To find a crystal with a transverse speed of sound of 4.641 km/s within 0.080 km/s among 11 crystals that contain aluminium, candidates are calculated one after another with PBEsol in VASP.

Values of the volume per atom, known from earlier calculations, are given for each candidate in the table below.

| candidate | volume per atom (Å³) |
|---|---|
| Sc2AlInN4 (C2/m) | 10.85 |
| TaAlRhRu (P4mm) | 14.37 |
| AlInAsP (P3m1) | 24.11 |
| Al3GaSb2AsP (Pm) | 25.09 |
| GaAlP2 (P-4m2) | 20.30 |
| LiAl2Ru (Heusler) | 13.36 |
| Ti2AlRu (P4/mmm) | 14.79 |
| Y2ScAlN4 (C2/m) | 12.07 |
| Al2GaB3N6 (P31m) | 8.32 |
| SrAl2Si2 (P-3m1) | 22.15 |
| GaAlSb2 (P2/m) | 29.41 |

Among crystals that contain aluminium, a larger volume per atom mostly goes with a lower transverse speed of sound, according to earlier results. The search uses this trend to pick the next candidate. Al2GaB3N6 comes first and gives 5.961 km/s. The value is too high, which points to a larger volume per atom. The next candidate, Ti2AlRu at 14.79 Å³, gives 2.941 km/s. The last two results, taken along a straight line, suggest a volume per atom of roughly 11.15 Å³. Among the candidates left, Sc2AlInN4 with 10.85 Å³ is the closest match and gives 4.840 km/s. A straight line through the last two results puts the target at a volume per atom of about 11.26 Å³. Of the remaining candidates, Y2ScAlN4 comes nearest with 12.07 Å³ and gives 4.670 km/s. This crystal meets the target of 4.641 km/s, so the search ends after four runs.